**Search over biaxial strain in the (001) plane for a chosen in-plane stress of SnO2 (rutile)**

At which biaxial strain in the (001) plane does the in-plane stress of SnO2 (rutile) reach 2.1 GPa, within 0.4 GPa? I answer this with MACE-MPA-0 calculations in MACE. The workflow only runs at a fixed set of settings, so I can choose among -1.6, -0.8, +0.8 and +1.6 % and no other values.

My first run is at +1.6 % and gives 4.0 GPa. The value so far is too high. Since more stretching needs more tensile stress, I moved to -0.8 %, which gave -2.2 GPa. A straight line through the last two runs reaches the target at about +0.86 %. The nearest available setting is +0.8 %, which gives 2.1 GPa. This result is close enough to the target of 2.1 GPa, and I end the search after three runs.